The volume per atom of BiSbS2 (P3m1) depends on the biaxial strain in the (0001) plane. Runs with PBE+D3(BJ) in VASP 6.6.1 are used to find where it comes to 26.093 Å³, within 0.030 Å³. Runs can only be done at 0, +1.2, +2.4 and +3.6 %. Nothing in between is available.

At 0 %, the first calculation yields 25.674 Å³.
The value so far is too low. Since stretching a crystal usually gives it more volume, the next run moves to +2.4 %, which gives 26.112 Å³.
The target of 26.093 Å³ is met within the tolerance, and the search finishes after two runs.
For exactly 26.093 Å³, interpolation between the runs suggests about +2.30 %.